# Among films with (10-10) faces, one with the right surface energy

The goal is a crystal with a surface energy of 1.82 J/m², within 0.06 J/m², from a pool of 12 films with (10-10) faces. Calculations with EAM, run in LAMMPS, check the candidates one by one.

The table shows the mean nearest-neighbour distance for every candidate, taken from earlier calculations.

```
candidate	crystal structure	film	mean nearest-neighbour distance (Å)
Al2Cu(10-10)	P-3m1	14.7 Å	2.6160
NiPd(10-10)	R-3m	3.9 Å	2.4948
AlNi(10-10)	R-3m	5.5 Å	2.4690
Ti(10-10)	hcp	10.2 Å	2.8854
Re(10-10)	hcp	11.9 Å	2.7148
MgAl(10-10)	R-3m	4.4 Å	2.8858
CoAg(10-10)	R-3m	4.7 Å	2.5201
Al3CoNi2(10-10)	P-3m1	10.5 Å	2.4276
TiAl(10-10)	P-3m1	5.1 Å	2.7557
Ni(10-10)	hcp	8.5 Å	2.4592
Co(10-10)	hcp	10.8 Å	2.4695
Al3Cu(10-10)	P-3m1	9.7 Å	2.5626
```

The search is guided by earlier results for films with (10-10) faces, in which a larger mean nearest-neighbour distance usually came with a lower surface energy. For CoAg(10-10), the first candidate, the result is 1.30 J/m². That is too low, so the next candidate should have a smaller mean nearest-neighbour distance: Al3CoNi2(10-10), at 2.4276 Å. It gives 2.57 J/m². The last two results, taken along a straight line, suggest a mean nearest-neighbour distance of about 2.4822 Å. Among the remaining candidates, NiPd(10-10) with 2.4948 Å lies closest. Its result is 1.79 J/m². That matches the target of 1.82 J/m² within the tolerance, so the search ends with this crystal.